We're searching for the biaxial strain in the (0001) plane that gives HfTeSe (P-6m2) a volume per atom of 26.776 Å³, plus or minus 0.030 Å³, by running rev-vdW-DF2 in VASP at several settings. The set of possible runs is limited to -1.5, -1, -0.5 and 0 %.

Starting at 0 %, the result is 27.305 Å³.

The value so far is too high. We know that stretching a crystal usually gives it more volume, so the next setting should lie on the side that corrects this. That points to -0.5 %, which gives 27.114 Å³.

Using a straight line through the two latest runs, we'd expect the target at about -1.38 %. We run the nearest setting, -1.5 %, and get 26.767 Å³.

This result is within the tolerance, which ends the search.